At which pressure does the mean nearest-neighbour distance of Li4ZnCd3As4 (P-43m) come to 2.557 Å, within 0.004 Å? PBE+D3 calculations in CP2K were used to find out. The available runs covered 0, 2, 4 and 6 GPa, and nothing in between or beyond.

The starting point was 0 GPa. The result was 2.641 Å. Because pressure usually brings the atoms closer together, and because the value so far was too high, the search continued with 4 GPa. This run gave 2.582 Å. A straight line through the last two runs reached the target at about 5.7 GPa. The nearest available setting was 6 GPa, which gave 2.558 Å. This was within the tolerance, and the search ended after three runs.